**Tuning the minimum direct gap of NaBiS2 (R-3m) by thickness of a film with (11-20) faces**

At what thickness of a film with (11-20) faces is the minimum direct gap of NaBiS2 (R-3m) equal to 1.916 eV, within 0.050 eV? rSCAN calculations in VASP 6.6.1 give the answer. Structures had been relaxed with r2SCAN before these calculations. Calculations can be done at 4.1, 8.1, 12.2 and 16.3 Å and at no other setting.

At 8.1 Å the result is 2.334 eV. The value is above the target. With one run the direction is unknown, so a second run follows at 4.1 Å. It gives 2.835 eV. Wrong direction. The next run is on the other side, at 12.2 Å, with 2.043 eV. The last step went the right way but not far enough. At 16.3 Å, further on, the result is 1.927 eV. Close enough to the target. Search finished after four runs.